The search concerns Ba3ZnP2S (P4/mmm) and asks which thickness of a film with (110) faces brings its band gap to 0.548 eV, within 0.020 eV. The answer is obtained from PBEsol calculations in SIESTA 5.4.2. The crystal structures had been relaxed with PBE beforehand. Calculations are available only at 6.6, 9.9, 13.2 and 16.5 Å.

The first run, at 9.9 Å, gives 0.637 eV. The value is too high, and one run alone does not indicate the direction of change. A second run at 6.6 Å is therefore made, giving 0.905 eV. The last step moved the value away from the target. The next run is therefore made on the other side, at 16.5 Å, and gives 0.554 eV. The result meets the target of 0.548 eV within the tolerance, so the search stops after three runs.